Tuning the mean nearest-neighbour distance of Pd (fcc) by shear strain between [110] and [001]

A series of AM05 calculations in VASP 6.6.1 was undertaken to establish the shear strain between [110] and [001] at which the mean nearest-neighbour distance of Pd (fcc) lies within 0.0020 Å of 2.7203 Å. The runs are restricted to 0, +1.12, +2.25 and +3.38 %, and no other settings are available.

The initial run was made at 0 % and produced 2.7359 Å. The first run used the setting at one end of the range, and its value came out too high. That leaves only the settings on one side, so +2.25 % is tried next. It gives 2.7142 Å.

On a straight-line estimate through the last two results, the target lies at about +1.6 %. The next run was therefore made at +1.12 %, the nearest possible setting, and gave 2.7251 Å. No setting meets the tolerance. The neighbouring settings +1.12 % and +2.25 % give results on either side of the target of 2.7203 Å, but neither lies close enough to it. The closer of the two is +1.12 %, at 2.7251 Å. Linear interpolation between the two results places the target at approximately +1.6 %.